## Selection by c-axis product of resistivity and mean free path among crystals of space group P-3m1

Target: a c-axis product of resistivity and mean free path of 15.751 ×10⁻¹⁶ Ω m² within 0.400 ×10⁻¹⁶ Ω m², among 14 crystals of space group P-3m1. Each candidate is calculated in turn with PBE in VASP.

The Fermi velocity of each candidate is known from earlier calculations:

| candidate | mean Fermi velocity (×10⁵ m/s) |
|---|---|
| FeNi2Ir | 2.490 |
| TaW2 | 7.145 |
| Al3Co | 4.242 |
| PdPt | 2.722 |
| NiPd | 1.962 |
| FeNi2Pt | 2.873 |
| HfTaC2 | 5.990 |
| CoCu | 4.726 |
| NiRu | 2.668 |
| NiAgSn2 | 7.527 |
| FeCoNi2 | 2.828 |
| FeCo3 | 2.635 |
| AlCo3 | 2.480 |
| HfNbC2 | 5.247 |

In earlier results for crystals of space group P-3m1, the c-axis product of resistivity and mean free path is mostly larger where the Fermi velocity is higher. Candidates are chosen accordingly.

For HfTaC2, the first candidate, the c-axis product of resistivity and mean free path is 14.184 ×10⁻¹⁶ Ω m². To bring the value up, TaW2 with a higher Fermi velocity (7.145 ×10⁵ m/s) is calculated next: 8.726 ×10⁻¹⁶ Ω m². With TaW2, the result moves away from the target despite its Fermi velocity. The search proceeds. Since the value is too low, the search moves to a higher Fermi velocity: NiAgSn2 (7.527 ×10⁵ m/s), giving 16.037 ×10⁻¹⁶ Ω m². The value falls inside the tolerance, so the search stops with this crystal.